Which of 12 aluminium-doped crystals has a substitution energy of −0.9 eV, within 0.1 eV? We calculate the substitution energy with PBE+D3(BJ) in VASP, one candidate at a time. The table below lists the change in volume per atom of every candidate, taken from earlier calculations.

```
candidate,crystal structure,defect,change in volume (%)
In4TeSe2S,P3m1,"Al-doped, cell of 32 atoms",-1.138
TiSnTe4,P3m1,"Al-doped, cell of 24 atoms",-1.733
PtSnSe2S2,P2/m,"Al-doped, cell of 24 atoms",-1.293
TiSnSe2S2,P2/m,"Al-doped, cell of 24 atoms",-3.048
Ti2Sn2SeS7,P3m1,"Al-doped, cell of 36 atoms",-2.655
MoSeS,P-6m2,"Al-doped, cell of 24 atoms",0.841
WMoTe2S2,P-6m2,"Al-doped, cell of 24 atoms",0.051
TiPb2S6,P-3m1,"Al-doped, cell of 36 atoms",-3.776
CrSiTe3,R-3,"Al-doped, cell of 30 atoms",-1.824
TaNbTe2Se2,P-6m2,"Al-doped, cell of 24 atoms",0.722
NbWS4,P-6m2,"Al-doped, cell of 24 atoms",0.177
GaInSe2,P3m1,"Al-doped, cell of 32 atoms",0.029
```

To choose among the candidates, the search uses what earlier results show for aluminium-doped crystals, namely that a larger change in volume per atom mostly comes with a higher substitution energy. The search starts with Al-doped TiSnSe2S2, whose substitution energy comes out as −1.1 eV. The value falls short, so the search moves to a larger change in volume per atom. Al-doped Ti2Sn2SeS7, at −2.655 %, returns −0.9 eV. So the search ends here, with the crystal it looks for.